The aim is to find the share of Ga replaced by B that brings the density of AlGa2InP4 (Amm2) to 3.893 g/cm³ with a tolerance of 0.010 g/cm³. Calculations are carried out at the PBEsol level in the unnamed plane-wave code. Runs are available exclusively at 0, 25, 50, 75 and 100 %, and no intermediate settings were examined.

A first run is performed at 100 % and gives 3.594 g/cm³.
With the extreme setting yielding an insufficient value in the first run, the remaining candidates all lie on a single side. The subsequent calculation at 75 % returns 3.708 g/cm³.
From a linear estimate through the last two points, the target should lie at roughly 34 %. At 25 %, the closest available setting, we obtain 3.866 g/cm³.
The last step went the right way but stopped short of the target, so 0 % is tried next, returning 3.925 g/cm³.
No admissible setting is found: 0 % and 25 % are neighbouring settings whose results bracket 3.893 g/cm³, but neither lies within the tolerance. The nearest result, 3.866 g/cm³, is obtained with 25 %, and a straight line between the two results reaches the target at about 14 %.